## Selecting from crystals of three elements by band gap

We seek, among 8 crystals of three elements, one with a band gap of 2.1 eV (tolerance 0.1 eV). Candidates are calculated one by one with AK13 in VASP. Structural relaxation had been carried out beforehand with r2SCAN.

For every candidate the mean atomic mass is known in advance:

```
candidate                  mean atomic mass (u)
ScAsO4 (Cmmm)                             30.65
AlGa3Sb4 (P3m1)                           90.40
In2AsP (I-42d)                            83.88
TiIrSb (half-Heusler)                    120.62
Ca2CdO3 (P-3m1)                           40.09
SiGe3O8 (Pmmm)                            31.16
BaSnO3 (cubic perovskite)                 60.81
Mg3BN3 (P4/mmm)                           17.96
```

We are guided by earlier results for crystals of three elements: where the mean atomic mass is higher, the band gap is mostly smaller.

Starting with Ca2CdO3, the calculated band gap is 3.6 eV. Since the value exceeds the target, we choose a higher mean atomic mass: AlGa3Sb4 (90.40 u), which gives 0.7 eV. The linear estimate for the mean atomic mass is about 66.11 u. The nearest candidate left is BaSnO3 (60.81 u), giving 1.7 eV. Hence the search for the target of 2.1 eV ends after three runs with no match. Both the guiding rule and the results obtained call for a mean atomic mass between 40.09 u and 60.81 u, and none of the candidates still untried meets this. The nearest was BaSnO3's value of 1.7 eV.